Which of 11 crystals of space group R3 comes to a band gap of 4.108 eV, within 0.200 eV, is found by calculating the candidates one after another with LDA in FLEUR MaX-R8.1. Before these calculations, each structure was relaxed with another method, PBEsol.

The mean atomic mass needs no new calculation, since it is known for every candidate. Here it is.

```
candidate	mean atomic mass (u)
Na2BiSbO6	47.27
Ta3V3GaGe	104.75
BaSrLaRuO6	56.09
TiFe2PbO6	46.28
Mg2SiGeO6	24.53
Cd2GeSnO6	51.22
NaLiTa2O6	48.78
Sc3GaO6	30.06
Co3IrSi4	60.17
La5YO9	61.83
NaNb2AgO6	41.27
```

In earlier results for crystals of space group R3, the mean atomic mass and the band gap have mostly moved in opposite directions, so that a higher mean atomic mass meant a smaller band gap. The search follows this trend. We start with Cd2GeSnO6. Its band gap is 0.844 eV. This is too low, so the next candidate should have a lower mean atomic mass: Mg2SiGeO6, with 24.53 u. It gives 4.551 eV. A linear estimate from the two latest results suggests a mean atomic mass of roughly 27.72 u. Among those not yet tried, Sc3GaO6 is nearest, with 30.06 u. Its result is 4.226 eV. This result is within the tolerance, and so this crystal is the answer to the search.